Crystals that contain rubidium screened for a given minimum direct gap

Among 12 crystals that contain rubidium, we looked for a crystal with a minimum direct gap of 2.9 eV, within 0.2 eV. Each candidate was calculated separately with PBE in CP2K 2026.2. Before these calculations, the structures were relaxed with PBEsol. The following table lists the mean atomic mass, already known for each candidate.

| candidate | mean atomic mass (u) |
|---|---|
| RbK5Cl6 (C2/m) | 41 |
| RbTlPb2I6 (P4/mmm) | 147 |
| Rb2K3Cl5 (C2/m) | 47 |
| Rb6BrCl5 (Cmmm) | 64 |
| Rb2AgPO4 (P2_1/m) | 47 |
| RbInBrCl (P4mm) | 79 |
| RbNbO3 (Amm2) | 45 |
| RbLiTa2O6 (R32) | 55 |
| Rb2GaAuF6 (Fm-3m) | 55 |
| RbTlPtI6 (F-43m) | 138 |
| RbAuO2 (Cmcm) | 79 |
| CsRbCa2Cl6 (P4/mmm) | 51 |

Previous results for crystals that contain rubidium pointed to a smaller minimum direct gap in those with a higher mean atomic mass, and this served as the guide for the search.

The calculation for the first candidate, Rb2AgPO4, gave 2.3 eV. The result was below the target, and we moved to a lower mean atomic mass with RbK5Cl6 (41 u), which gave 5.2 eV. The result was above the target, and we moved to a higher mean atomic mass with RbNbO3 (45 u), which gave 3.0 eV. This was the crystal in question, found after three runs.